Which of 9 crystals that contain oxygen has a density of 6.791 g/cm³, within 0.200 g/cm³? To answer this, we calculated the density of the candidates one at a time, with PBEsol in VASP.

The mean atomic mass of every candidate is already known and is listed in the table below.

```
candidate	mean atomic mass (u)
HfPbSO2 (P4/mmm)	90
Ca2ZnO3 (P-3m1)	32
ZrHf2VO8 (C2/m)	52
CsHgAs3O6 (R3)	59
BaPdO2 (P4/mmm)	69
Mg4ZnO5 (C2/m)	24
Sr2AgAuO4 (C2/m)	68
KLiTa2O6 (R32)	50
La4ZrSi2O12 (R-3)	47
```

The selection was guided by the trend seen earlier for crystals that contain oxygen, in which a higher mean atomic mass mostly comes with a higher density.

The first candidate was ZrHf2VO8, whose density came out as 8.521 g/cm³.

That was higher than wanted, so the search continued with Ca2ZnO3, which has a lower mean atomic mass at 32 u. Its result was 4.405 g/cm³.

The last two results, joined by a straight line, suggest a mean atomic mass of about 44 u. The nearest remaining candidate is La4ZrSi2O12 (47 u), for which we found 6.716 g/cm³.

That matches the target of 6.791 g/cm³, and the search was complete.